For Mo (bcc), the strain along [001] under uniaxial stress was varied to bring the volume per atom to 15.081 Å³, within 0.020 Å³. Each run was an AM05 calculation in VASP. The only settings at which runs could be carried out were -2.4, -1.2, 0, +1.2 and +2.4 %.

The search began at 0 %, with a result of 15.265 Å³. At this point the value was too high. From physics, stretching a crystal usually gives it more volume. Following this, -1.2 % was run next and gave 15.172 Å³.

The last two runs, joined by a straight line, pointed to about -2.4 %. Since the nearest available setting was -2.4 %, the run was made there. It gave 15.084 Å³. This result was close enough to the target of 15.081 Å³, and the search was stopped after three runs.